**Candidate search for a specified minimum direct gap among crystals of space group P-3m1**

Calculations with rSCAN in GPAW were run on one candidate at a time to find which of 10 crystals of space group P-3m1 had a minimum direct gap of 4.92 eV, within 0.03 eV. Structural relaxation had been done earlier with PBE+D3(BJ), and those structures were used as input. Values of mean atomic mass, available in advance for all candidates, are listed here.

| candidate | mean atomic mass (u) |
|---|---|
| Sn3Se2S4 | 71.4 |
| MoSeS | 69.0 |
| WMoSe4 | 99.3 |
| WTeS | 114.5 |
| WMoSe2S2 | 83.6 |
| CaH2O2 | 14.8 |
| W2TeSe3 | 122.0 |
| Mo2TeSe3 | 92.7 |
| ZrHfSe4 | 97.6 |
| ZrSeS | 67.4 |

Among crystals of space group P-3m1, a higher mean atomic mass had mostly gone with a smaller minimum direct gap in earlier results, and the choice was guided by this.

The search began with W2TeSe3, whose minimum direct gap came out as 0.96 eV. To bring the value up toward the target, CaH2O2 was taken next for its lower mean atomic mass of 14.8 u. The result was 4.90 eV. With a result within the tolerance around the target of 4.92 eV, this crystal was taken as the match after two runs.